For ZrTiO4 (P-4m2), a lattice parameter a of 3.4765 Å is wanted, within 0.0030 Å. The pressure that gives it is found from PET-MAD-S 1.6 calculations in UPET. Runs are possible only at 0, 3, 6 and 12 GPa.

The starting point is 0 GPa. There, 3.4901 Å is found.

The present value is too high. The side to search is set by a known relation: pressure usually shortens the lattice parameters. Accordingly 3 GPa is used. It yields 3.4764 Å.

The result is close enough to 3.4765 Å, and the search is complete.